The aim is to find the pressure that gives ZnAg2SnS4 (I-42m) a volume per atom of 21.737 Å³, to within 0.080 Å³. Runs with PET-OMAD-S in UPET 0.3.1 settle the question. Runs are available only at the following settings: 0, 1.5, 3, 4.5 and 6 GPa.

The first calculation is done at 0 GPa and comes out at 22.252 Å³. Going to 3 GPa is the natural next step, because the value is too high and pressure lowers the volume per atom. The run at 3 GPa gives 21.312 Å³. A linear estimate based on the last two runs suggests 1.6 GPa. Since 1.5 GPa is the nearest setting available, that is where the next run goes. It gives 21.755 Å³. This is close enough to 21.737 Å³, so no further runs are needed.

Each run described above appears in the table below, in the order in which it was carried out.

```
pressure (GPa),volume per atom (Å³)
0,22.252
3,21.312
1.5,21.755
```